Search over biaxial strain in the (111) plane for ScS (rock salt), target product of resistivity and mean free path 8.837 ×10⁻¹⁶ Ω m² within 0.030 ×10⁻¹⁶ Ω m², using PBEsol in the unnamed code. Settings other than 0, +1, +2 and +3 % cannot be run.

Run 1, at 0 %, gives 8.482 ×10⁻¹⁶ Ω m². Since the first run already sat at an end of the range and came out too low, the search can only move the other way. +1 % gives 8.672 ×10⁻¹⁶ Ω m². A straight line through the last two runs reaches the target near +1.9 %. The nearest available setting is +2 %, which gives 8.843 ×10⁻¹⁶ Ω m². This lies within tolerance. No further runs are needed.